Finding the biaxial strain in the (0001) plane that gives Al2SbAs (R3m) a wanted in-plane stress

At which biaxial strain in the (0001) plane does Al2SbAs (R3m) have an in-plane stress of -1.0 GPa, within 0.2 GPa? To find out, we run PBE+D3(BJ) calculations in Quantum ESPRESSO at several settings. Here the available settings are -1.5, -0.75, +0.75 and +1.5 %, and results exist for no others.

At +0.75 %, the first run gives a value of 1.0 GPa.

The result up to now is too high. It is known that more stretching needs more tensile stress, so the setting should be changed in that sense, and we therefore try -0.75 %, obtaining -1.0 GPa.

The result agrees with -1.0 GPa to within the tolerance, and no further runs are needed.